# Which of the crystals of space group R-3m has the wanted mean nearest-neighbour distance

Which of 9 crystals of space group R-3m gives a mean nearest-neighbour distance of 2.101 Å? We accept results within 0.030 Å. Calculations use WC in GPAW, one candidate at a time.

We list the mean atomic mass of each candidate, which is already known.

```
candidate,mean atomic mass (u)
Sb,122
BaBeTe2,100
MgTe2,93
Ga2TeS,75
TaNb,137
BaSiF6,35
TlBiS2,119
MgAl3Si8,27
Cd2SeS,84
```

We pick candidates using earlier results for crystals of space group R-3m. In that group, mean atomic masses and mean nearest-neighbour distances mostly rise together.

The search begins with TlBiS2, which gives 2.903 Å.

This is too high. So we pick a crystal with a lower mean atomic mass: BaSiF6, at 35 u. It gives 1.845 Å.

The value falls short. Ga2TeS has a higher mean atomic mass, namely 75 u. We calculate it and get 2.710 Å.

The mean atomic mass range left open by the search is 35 u to 75 u. This range follows from the results so far and the rule used to pick candidates. There are no untried candidates inside it. The search therefore ends here, after three runs. Of the crystals tried, BaSiF6 came closest with 1.845 Å.